Identification of a crystal with a given Young's modulus among crystals of space group P6/mmm that contain boron

The question is which of 13 crystals of space group P6/mmm that contain boron has a Young's modulus of 604 GPa, within 20 GPa. The Young's modulus is calculated for one candidate at a time with PBEsol in the unnamed plane-wave code.

The formation energy of each candidate is known from earlier calculations and is listed in the following table.

| candidate | formation energy (eV/atom) |
|---|---|
| SrPt6B2 | -0.533 |
| CeYCo6B4 | -0.546 |
| TiB2 | -1.130 |
| HfB2 | -1.082 |
| ThLaRu6B4 | -0.469 |
| HfNbB4 | -0.937 |
| MgB2 | -0.133 |
| MoB2 | -0.343 |
| LaAg3B2 | 0.348 |
| ThLaIr6B4 | -0.682 |
| TaB2 | -0.713 |
| ScNbB4 | -0.956 |
| YPt6B2 | -0.680 |

Earlier results for crystals of space group P6/mmm that contain boron show that those with a higher formation energy mostly have a lower Young's modulus. This guides the choice of the next candidate. ScNbB4 is calculated first and gives 557 GPa. The value lies below the target. Choosing a lower formation energy, the next candidate is HfB2 at -1.082 eV/atom, giving 571 GPa. Too low a result calls for a lower formation energy. The candidate TiB2, at -1.130 eV/atom, gives 604 GPa. The crystal thus meets the target of 604 GPa, and no further candidate is examined.